# Finding the pressure that gives Rb2O (antifluorite) its wanted band gap

At which pressure does the band gap of Rb2O (antifluorite) reach 3.929 eV, within 0.010 eV? Calculations with TASK in GPAW 26.7.0 answer this. HSE06 provides the relaxed crystal structures that these calculations start from. Only the settings 0, 0.5, 1, 1.5 and 2 GPa are available for a run, and the search stays within them.

At 0 GPa, the first calculation yields 3.862 eV. The search starts at the end of the available range, but the value there is too low. As a result, every remaining candidate lies on one side, and 0.5 GPa comes next. It yields 3.928 eV. That is close enough to the target of 3.929 eV, and the search ends here.